We searched for the share of Te replaced by P at which WMoTe4 (P2_1/m) had a lattice parameter b of 3.481 Å, allowing a deviation of 0.003 Å. All runs used PBE+D3(BJ) in the unnamed code. We restricted ourselves to 0, 3.12, 6.25 and 12.5 %, because no calculations could be carried out at any other setting.

As a starting point we chose 3.12 %. The result was 3.470 Å. Too low. One run did not tell us the direction, so we made a second one at 12.5 % and got 3.428 Å. A straight line through the last two runs reached the target at about 0.7 %. The nearest setting available was 0 %, which gave 3.482 Å. That result fell within the tolerance of the target, and we ended the search after three runs.